### Finding the strain along [0001] under uniaxial stress that gives CoSn (P6/mmm) the wanted transverse strain

This search looks for the strain along [0001] under uniaxial stress that gives CoSn (P6/mmm) a transverse strain of 0.358 %, within 0.060 %. All runs use PBEsol in VASP 6.6.1. Runs can only be done at the following settings: -3, -1.5, +1.5 and +3 %.

At +3 %, the first calculation gives -0.565 %. Running +1.5 % next gives -0.294 %. The choice of side comes from the fact that a crystal that is stretched in one direction usually shrinks across it, and the value before it was too low.

From a straight line through the last two points, the target should be at roughly -2.1 %. At -1.5 %, the nearest setting, we get 0.319 %. The target of 0.358 % is met within the tolerance, and the search ends here.